Finding a crystal with the wanted mean nearest-neighbour distance among crystals of four elements

This search covers 9 crystals of four elements. The goal is a mean nearest-neighbour distance of 2.035 Å within 0.020 Å, and we calculate candidates one at a time using CHGNet 0.3.0 in the chgnet package.

For every candidate, the mean atomic mass is known in advance. Here they are:

| candidate | mean atomic mass (u) |
|---|---|
| Sr2TiMnO6 (P4/mmm) | 37 |
| Y3GeN3O2 (Fmm2) | 46 |
| ZnFe4GeO8 (F-43m) | 35 |
| Ni3PdSi2Ge2 (Pm) | 60 |
| CsGaTc2O6 (P4/mmm) | 49 |
| CoCuPd2O4 (P2/m) | 50 |
| LaNd3Zr4O14 (R-3m) | 53 |
| AlRuBi2O6 (P4/mmm) | 64 |
| BaSrCdO3 (Imm2) | 64 |

In earlier results for crystals of four elements, the ones whose mean atomic mass is higher mostly have a mean nearest-neighbour distance that is larger, so the mean atomic mass is a useful guide here. The first candidate is ZnFe4GeO8, and its mean nearest-neighbour distance comes out as 1.944 Å. That is too low, so a crystal with a higher mean atomic mass is next: Y3GeN3O2, whose mean atomic mass is 46 u. It gives 2.040 Å. That matches the target of 2.035 Å, and the search ends after two runs.